The question: at which pressure does the volume per atom of Ga2CuAuO4 (P-6m2) reach 11.278 Å³, within 0.030 Å³? Calculations with PBEsol in VASP 6.6.1 answer it. Runs are available only at 0, 3, 6 and 9 GPa.

The first run, at 6 GPa, gives 11.084 Å³.

So far the value is too low. We know that pressure lowers the volume per atom. The search therefore moves to 3 GPa. The result is 11.264 Å³.

The target was 11.278 Å³. This result lies within the tolerance, so we stop after two runs.